## Finding the biaxial strain in its plane at which ZnCl2 (single layer) reaches a target minimum direct gap

At which biaxial strain in its plane does the minimum direct gap of ZnCl2 (single layer) come to 4.61 eV, within 0.01 eV? Calculations with revPBE+D3(BJ), run in GPAW, are used to settle this. Runs are possible only at the following settings: -2, -1, 0, +1 and +2 %.

A first calculation at -1 % yields 4.70 eV. The value lies above the target. Since one run alone does not reveal the direction, a second run is made at -2 %, which gives 4.73 eV. Following a straight line through the previous two runs, the target should lie near +2.0 %. The nearest setting that can be used is +2 %, and it yields 4.57 eV. From the last two points, a linear estimate places the target at roughly +1.0 %. The run at +1 %, the closest setting on offer, returns 4.62 eV. This meets the target within the allowed tolerance, and the search ends with four runs in total.